# Determination of the biaxial strain in the (001) plane that sets the density of Al2NiRh (P4/mmm)

This search looks for the biaxial strain in the (001) plane that gives Al2NiRh (P4/mmm) a density of 7.11 g/cm³, allowing 0.01 g/cm³. All runs are done in UPET with PET-OMat-S. The available settings are restricted to -3.6, -2.4, -1.2 and 0 %.

Run 1 is made at 0 %. Result: 6.98 g/cm³. The current value is too low. Since stretching a crystal usually lowers its density, the next run moves to -2.4 %, which gives 7.07 g/cm³. A straight line through the two latest results gives about -3.5 %. The nearest setting that can be used is -3.6 %. It gives 7.11 g/cm³. That lies within the tolerance, so no further run is needed. Total: three runs.